We ask at which biaxial strain in its plane the film height of Ga4TeSeS2 (single layer) reaches 4.68 Å, within 0.01 Å. LDA calculations in CP2K 2026.2 answer this. Calculations are available only at 0, +1, +2 and +4 %.

The search begins at 0 %, with a result of 4.84 Å. The search began at an end of the available settings. That result exceeds the target. The next candidate is +1 %, on the only side left. It yields 4.79 Å. A linear estimate from the last two runs gives about +3.2 %. We run at +4 %, the closest setting, and obtain 4.68 Å. The tolerance is met, and the search ends here.

All runs described above are listed below in order.

| strain (%) | height (Å) |
|---|---|
| 0 | 4.84 |
| 1 | 4.79 |
| 4 | 4.68 |